We want the mean nearest-neighbour distance of WMoSe4 (P-6m2) to come to 2.538 Å, within 0.001 Å, by changing the biaxial strain in the (0001) plane. Calculations with PET-OMat-S+D3(BJ) in UPET 0.3.1 show when it does. The choice is limited to -1.6, -0.8, 0, +0.8 and +1.6 %, the only settings at which runs can be made.

The search begins at 0 %, which gives 2.531 Å.

The value is too low. Since stretching a crystal usually moves its atoms apart, the next setting to try is +0.8 %, which gives 2.536 Å.

The step helped but was too short. Continuing to +1.6 % gives 2.541 Å.

Here the search ends without a match. The results for +0.8 % and +1.6 % bracket 2.538 Å, but neither is close enough. The best available is +0.8 %, giving 2.536 Å. Straight-line interpolation puts the target at about +1.12 %.